## Screening crystals that contain oxygen for a chosen mean nearest-neighbour distance

Which of 11 crystals that contain oxygen has a mean nearest-neighbour distance of 2.20 Å, within 0.01 Å? To answer this, the mean nearest-neighbour distance was calculated one candidate at a time using PBEsol in VASP.

The mean atomic mass of every candidate is already known and is listed in the table below.

```
candidate  structure  mean atomic mass (u)
La4CuPtO8       Cmmm                 67.30
Al2Ag2S3O         C2                 47.74
Hf2Ti3O10       C2/m                 44.04
Fe2S3O12         R-3                 23.52
LiAgOs2O6        R32                 59.13
NaTa2AgO6         R3                 58.88
Co2O3           Ia-3                 33.17
Zn3SO2        Cmc2_1                 43.37
SrHf2CdO6      Fm-3m                 65.30
ScNbPb2O6      Fm-3m                 64.83
Cd5SnO6         P31m                 64.73
```

Among crystals that contain oxygen, previous results suggest that when the mean atomic mass is higher, the mean nearest-neighbour distance is mostly larger too, so this relation was used to select candidates.

The first calculation was done for Co2O3, and the result is 1.84 Å. This is too low, so the next candidate should have a higher mean atomic mass: LiAgOs2O6, with a mean atomic mass of 59.13 u, which gives 1.98 Å. The result is too low, which points to a higher mean atomic mass. The next candidate is therefore SrHf2CdO6, with a mean atomic mass of 65.30 u, and it gives 2.21 Å. Since this result lies within the tolerance, this crystal is the one being looked for, and the search was complete after three runs.